At which strain along [100] under uniaxial stress does the volume per atom of SiGe7 (Cm) come to 22.829 Å³, within 0.020 Å³? This is determined below with r2SCAN in GPAW. The settings considered here are restricted to 0, +0.75, +1.5 and +2.25 %.

At 0 %, a value of 22.527 Å³ is obtained. It is known that stretching a crystal usually gives it more volume. With the current value too low, the calculation was therefore repeated at +0.75 %, which yielded 22.655 Å³. From a straight line through the two most recent results, the target is expected at about +1.77 %. The run is made at +1.5 %, the nearest available setting, and gives 22.774 Å³. The change was in the correct direction but insufficient. A run further on, at +2.25 %, yields 22.894 Å³. The results for +1.5 % and +2.25 % lie on either side of 22.829 Å³, and no other settings are available between them. Since both miss the tolerance, the search is concluded without success. The closer result, 22.774 Å³, belongs to +1.5 %, and a linear estimate places the target near +1.84 %.